At which pressure does the density of HfTiIr2Si4 (Pm) come to 10.660 g/cm³? We accept results within 0.020 g/cm³. The calculations use PBEsol in VASP. The runs are limited to 0, 1.5, 3, 4.5 and 6 GPa.

The first result, at 3 GPa, is 10.500 g/cm³. The value so far is too low. We know that pressure raises the density. So the next run used 4.5 GPa. It gave 10.579 g/cm³. The last two runs give a linear estimate of about 6.0 GPa. The nearest available setting is 6 GPa. It gives 10.658 g/cm³. This result is within the tolerance. The search took three runs in total.